Target volume per atom: 12.16 Å³, within 0.70 Å³. Candidates: 9 crystals of three elements. Calculated one by one, PBE, VASP 6.6.1.

Candidates and their mean atomic mass, known in advance:

| candidate | mean atomic mass (u) |
|---|---|
| TlGeI3 (Cmcm) | 131.54 |
| Li3Mn2Zn3 (P4mm) | 40.85 |
| Zr2HfC3 (P-3m1) | 66.16 |
| GeSnSe2 (R-3m) | 87.32 |
| TiWSi4 (C2/m) | 57.34 |
| Nb6Co16Si7 (Fm-3m) | 58.52 |
| LuNiBi (half-Heusler) | 147.55 |
| Cs2Ni3Se4 (Fmmm) | 84.20 |
| MgNb2O6 (P4_2/mnm) | 34.01 |

For crystals of three elements, a higher mean atomic mass mostly goes with a larger volume per atom. That is from earlier results. We use it to pick the next candidate. Started with TiWSi4. Got 13.94 Å³. Too high. Next comes Li3Mn2Zn3, whose mean atomic mass is lower at 40.85 u. Its result is 15.19 Å³. Li3Mn2Zn3 does not follow the rule. Other factors besides mean atomic mass matter. Going on. Over target, so lower mean atomic mass next. Candidate MgNb2O6, mean atomic mass 34.01 u. Result: 11.66 Å³. This is the one. We stop here.